A worked search: matching a target bulk modulus among crystals that contain cadmium

Using SevenNet-0 in SevenNet, we calculate the bulk modulus of one candidate at a time, looking among 12 crystals that contain cadmium for one that gives 49 GPa within 3 GPa.

Before we start, it helps to look at the volume per atom of each candidate, which is known from earlier calculations.

| candidate | volume per atom (Å³) |
|---|---|
| CdSe (zinc blende) | 29.964 |
| Zn2Cd2SeS3 (P3m1) | 23.918 |
| LiMg2Cd3O8 (R3m) | 13.157 |
| CsCdI3 (cubic perovskite) | 44.090 |
| MgZn3Cd2O6 (C222) | 13.819 |
| Cd4TeSeS2 (P1) | 29.466 |
| Zn2CdGeSn2O8 (C2/m) | 13.391 |
| MgZn2Cd2O5 (Cm) | 14.055 |
| MgZn2CdSe4 (Cm) | 25.997 |
| Zn4CdO5 (I-4m2) | 13.245 |
| Cd10Hg2Te10SeS (P1) | 35.027 |
| ZnCdO2 (R3m) | 14.623 |

Earlier results tell us something helpful about crystals that contain cadmium: those with a larger volume per atom mostly have a lower bulk modulus. We let this guide the search.

The first candidate is MgZn2Cd2O5, and its bulk modulus comes out as 109 GPa. To bring the value down toward the target, we try CdSe, with a larger volume per atom of 29.964 Å³. The result is 45 GPa. If the volume per atom and the result were linked by a straight line, the target would sit at about 28.970 Å³. We choose Cd4TeSeS2, whose volume per atom of 29.466 Å³ is closest, and get 42 GPa. This is a reminder that a rule of thumb can fail: Cd4TeSeS2 took us further from the target. The volume per atom is not the only factor, so we keep searching. We are below the target, so we go to MgZn2CdSe4, whose volume per atom of 25.997 Å³ is smaller. This gives 50 GPa. This lies within the tolerance, so the search ends with this crystal.